The question was what pressure brings the volume per atom of Ni3P2O8 (P2_1/c) to 10.4 Å³, give or take 0.1 Å³. I searched for the answer with PBEsol in VASP. Any run I do has to be at one of 0, 3, 6 and 9 GPa, as no other settings are possible.

Starting at 6 GPa, I got a value of 9.9 Å³. The value so far was too low. Since pressure lowers the volume per atom, I knew which side to go to, and the next run at 0 GPa gave 10.4 Å³. Close enough to the target, so I stopped here.